Which of the aluminium vacancies has the wanted defect formation energy

The question was which of 14 aluminium vacancies had a defect formation energy of 12.81 eV, within 0.50 eV. We calculated the defect formation energy one candidate at a time, with PBEsol in the unnamed plane-wave code.

Earlier work had computed the outward shift of the neighbours for all candidates. The values follow.

```
candidate	crystal structure	defect	mean outward shift of neighbours (Å)
AlW2N	P6_3/mmc	Al vacancy, cell of 31 atoms	0.00
Hf6Al2CN	C2/m	Al vacancy, cell of 29 atoms	-0.03
Ti2AlN	Cmcm	Al vacancy, −0.5% biaxial strain in the (10-10) plane, cell of 31 atoms	-0.01
AlCu	C2/m	Al vacancy (next to 3 Al and 8 Cu), cell of 29 atoms	-0.04
Zr6Al2Fe	P-62m	Al vacancy, cell of 26 atoms	-0.05
Al	fcc	Al vacancy, cell of 35 atoms	-0.06
Li2AlGaO4	C2/m	Al vacancy, cell of 31 atoms	0.16
AlCuAg	Imm2	Al vacancy, cell of 26 atoms	-0.07
AlInP2	Pmc2_1	Al vacancy, cell of 31 atoms	-0.24
Cs3AlF6	Fm-3m	Al vacancy, cell of 39 atoms	0.42
Zr2Al4C5	R-3m	Al vacancy (site 1 of 2), cell of 43 atoms	0.31
LaAlO3	R-3c	Al vacancy, cell of 39 atoms	0.09
Al7Cu	P2/m	Al vacancy (site 4 of 5), cell of 31 atoms	-0.05
Na3LiAl4O8	C2	Al vacancy (site 1 of 3), cell of 31 atoms	0.41
```

The choice followed earlier results for aluminium vacancies. In these, the defect formation energy was mostly higher where the outward shift of the neighbours was larger. The Al vacancy in Cs3AlF6 was calculated first. The defect formation energy was 16.43 eV. Too high. The next candidate needed a smaller outward shift of the neighbours. The Al vacancy in Zr2Al4C5 had 0.31 Å and gave 5.76 eV. A linear estimate placed the target at an outward shift of the neighbours of about 0.38 Å. Among the remaining crystals, the Al vacancy in Na3LiAl4O8 was closest at 0.41 Å. It came out at 12.61 eV. That result lay within the tolerance. This was the crystal looked for, found after three runs.